Search among crystals that contain silicon for a specified maximum zone-centre phonon frequency without LO shift

The aim is to identify, among 9 crystals that contain silicon, one whose maximum zone-centre phonon frequency without LO shift equals 389.2 cm⁻¹ within 8.0 cm⁻¹. Each candidate is calculated separately in UPET 0.3.1 using PET-OMat-S. The values of the mean atomic mass, known beforehand for all candidates, are given in the table below.

```
candidate	structure	mean atomic mass (u)
CoPtSiGe	Pmm2	88.7
Si3GeC2	Pmm2	30.2
CuRuSi2	P4/mmm	55.2
NbWSi4	Cmmm	64.8
NiAuSi2	Pmn2_1	78.0
NbWSiC	Pmm2	79.2
MoSiGe	P4/nmm	65.6
HfW5Si9	Fmm2	90.0
Ti6SiSnB	P-6	49.4
```

For crystals that contain silicon, previous results show a tendency for the maximum zone-centre phonon frequency without LO shift to be lower where the mean atomic mass is higher. This is used to guide the search. The search begins with NiAuSi2, for which the calculated maximum zone-centre phonon frequency without LO shift is 374.6 cm⁻¹. With the value too low, MoSiGe is chosen next for its lower mean atomic mass of 65.6 u. The calculation returns 376.8 cm⁻¹. Too low. The search turns to NbWSi4, whose mean atomic mass of 64.8 u is lower, and finds 383.9 cm⁻¹. This crystal therefore meets the target of 389.2 cm⁻¹ within the tolerance and is the one sought.